Adjusting the biaxial strain in its plane to reach a target band gap in Bi2S3 (single layer)

We look for the biaxial strain in its plane at which Bi2S3 (single layer) has a band gap of 0.84 eV. A result within 0.02 eV of this counts as a match. All runs use WC in PySCF. These calculations did not relax the structures themselves. The structures had already been relaxed with r2SCAN. To answer this, we work with a short list of settings: -2, -1, 0, +1 and +2 %. No other settings can be used for the runs.

As a starting point we choose -2 %, and the calculation gives 1.25 eV. With 0 %, the next run gives 1.02 eV. We chose this setting because the first run, made at one end of the range, gave a value that was too high, which leaves only the settings on one side. A linear estimate from the last two runs puts the target at about +1.6 %. The nearest setting we can use is +2 %, which gives 0.84 eV. Because this is within the tolerance, the search is finished after three runs.